Here it is shown how the biaxial strain in the (001) plane can be found at which the density of GaMo4Se8 (F-43m) equals 6.88 g/cm³ to within 0.01 g/cm³. Each run is a calculation with PBEsol in GPAW. Runs are restricted to a fixed set of settings, namely -1.6, -0.8, 0, +0.8 and +1.6 %.

To begin with, a calculation is made at 0 %. It gives 6.95 g/cm³. So far the result is too high. It is known that stretching a crystal usually lowers its density. Accordingly, +0.8 % is tried next, and 6.89 g/cm³ is obtained. This meets the target: at +0.8 %, a value of 6.89 g/cm³ is obtained.